The aim is to find, among 14 point defects in crystals that contain lutetium, a crystal with a maximum gap near the Fermi level of 2.6 eV, accepted within 0.1 eV. Each candidate is calculated separately with PBE, using VASP 6.6.1. Earlier calculations provide the change in volume per atom for every candidate, as shown in the following table.

```json
[
  {"candidate": "LaLuTa2O8", "crystal structure": "C2", "defect": "Nb-doped, cell of 24 atoms", "change in volume (%)": 0.04},
  {"candidate": "LaLuSO2", "crystal structure": "P3m1", "defect": "Sr-doped, +1.5% biaxial strain in the (0001) plane, cell of 35 atoms", "change in volume (%)": 0.12},
  {"candidate": "RbLuSe2", "crystal structure": "R-3m", "defect": "Ba-doped, cell of 28 atoms", "change in volume (%)": -1.56},
  {"candidate": "CaLu2S4", "crystal structure": "spinel", "defect": "In-doped, cell of 28 atoms", "change in volume (%)": -0.41},
  {"candidate": "LuAl2BiO6", "crystal structure": "R3", "defect": "Sc-doped, cell of 40 atoms", "change in volume (%)": -1.43},
  {"candidate": "Lu2CdS4", "crystal structure": "spinel", "defect": "Ag-doped, cell of 28 atoms", "change in volume (%)": -0.55},
  {"candidate": "RbLuO2", "crystal structure": "R-3m", "defect": "25% Hf", "change in volume (%)": -0.93},
  {"candidate": "LuY3O6", "crystal structure": "R3", "defect": "Ba-doped, cell of 30 atoms", "change in volume (%)": 3.03},
  {"candidate": "LuTaO4", "crystal structure": "P2/c", "defect": "Zr-doped, cell of 24 atoms", "change in volume (%)": 1.65},
  {"candidate": "LaLuO3", "crystal structure": "P3m1", "defect": "Hf-doped, cell of 30 atoms", "change in volume (%)": -0.03},
  {"candidate": "Lu3Sc2N5", "crystal structure": "R-3m", "defect": "6.67% O", "change in volume (%)": -0.39},
  {"candidate": "LuNbSi2O8", "crystal structure": "I-4m2", "defect": "In-doped, cell of 48 atoms", "change in volume (%)": 3.33},
  {"candidate": "LuF3", "crystal structure": "P-3m1", "defect": "Sr-doped, cell of 36 atoms", "change in volume (%)": 3.53},
  {"candidate": "LuScSi2O7", "crystal structure": "C2", "defect": "F-doped, cell of 33 atoms", "change in volume (%)": 2.42}
]
```

Previous results for point defects in crystals that contain lutetium point to a common trend, in which candidates with a larger change in volume per atom mostly have a larger maximum gap near the Fermi level. This trend is used to pick the next candidate.

For the first candidate, Ag-doped Lu2CdS4, the calculation gives 1.2 eV. The result is below the target. The search therefore moves to a crystal with a larger change in volume per atom, Zr-doped LuTaO4 (1.65 %), which gives 4.3 eV. The last two results, joined by a straight line, meet the target at a change in volume per atom of about 0.44 %. Of the remaining crystals, Sr-doped LaLuSO2 (0.12 %) is closest. It gives 2.6 eV. This crystal is the one that was looked for, so the search ends here.